For CeRu4P12 (Im-3), the pressure was sought at which the lattice parameter a equalled 7.975 Å to within 0.005 Å. The lattice parameter a was calculated with MACE-MPA-0 using MACE 0.3.16. No settings other than 0, 2, 4, 6 and 8 GPa could be used for the runs.

The initial setting was 8 GPa, for which 7.963 Å was obtained. The current value was too low, and because pressure usually shortens the lattice parameters, the search turned to the side this implied. At 4 GPa the result was 8.017 Å.

With the target enclosed by the runs at 4 GPa and 8 GPa, the next calculation was carried out at 6 GPa and yielded 7.989 Å. The target of 7.975 Å lay between the results for the neighbouring settings 6 GPa and 8 GPa, but neither came within the tolerance. The closer of the two was 8 GPa, with 7.963 Å. A straight-line interpolation between the two results placed the target at about 7.1 GPa.

The runs described above are listed below in the order in which they were made.

```
pressure (GPa)  a (Å)
8               7.963
4               8.017
6               7.989
```